The question is which of 15 crystals of space group P6_3mc that contain selenium has a volume per atom of 31.54 Å³, within 0.50 Å³. The volume per atom is calculated for one candidate at a time with r2SCAN in VASP. The mean atomic mass, known beforehand for all candidates, is given in the table below.

| candidate | mean atomic mass (u) |
|---|---|
| ZnSe | 72.18 |
| Zn3TeSe2 | 80.28 |
| Li2SeS | 31.23 |
| CdPbSe2 | 119.39 |
| Cd4HgSe5 | 104.51 |
| Hg3TeSe2 | 147.89 |
| MgPbSe2 | 97.36 |
| Mg3TeSe2 | 59.74 |
| SrSnSe3 | 88.65 |
| Zn2SeS | 60.45 |
| Zn3SeS2 | 56.54 |
| Na6ZnSe3S | 42.94 |
| Cd2TeSe | 107.85 |
| CdPbSeS | 107.66 |
| ZnHgSe2 | 105.98 |

Since earlier results for crystals of space group P6_3mc that contain selenium show that a higher mean atomic mass mostly comes with a larger volume per atom, that relation is used to decide which candidate to try.

First up is Zn3SeS2, with a result of 20.60 Å³. As the result lies below the target, the search continues with CdPbSe2, where the mean atomic mass is higher at 119.39 u, and obtains 30.55 Å³. Being too low, this calls for a candidate with a mean atomic mass that is higher. Hg3TeSe2, at 147.89 u, gives 31.67 Å³. This is the one we were after, which ends the search after three runs.